# Reaching a target strain normal to the plane in Al3GaO6 (R-3) by adjusting the biaxial strain in the (0001) plane

At what biaxial strain in the (0001) plane does the strain normal to the plane of Al3GaO6 (R-3) come to 0.50 %, within 0.10 %? Calculations with PBEsol in VASP 6.6.1 answer this. The available settings are limited to -2, -1, +1 and +2 %.

We start at -2 % and get 1.01 %. Our current value is too high, and a crystal that is stretched in a plane usually gets thinner across it. The search therefore moves to +1 %, which gives -0.50 %. The last two runs, joined by a straight line, put the target at roughly -1.0 %. At -1 %, the closest setting to that, the result is 0.50 %. The result is close enough to the target, so we are done after three runs.

The following table gathers every run described so far, listed in the order they were made.

| strain (%) | normal strain (%) |
|---|---|
| -2 | 1.01 |
| 1 | -0.50 |
| -1 | 0.50 |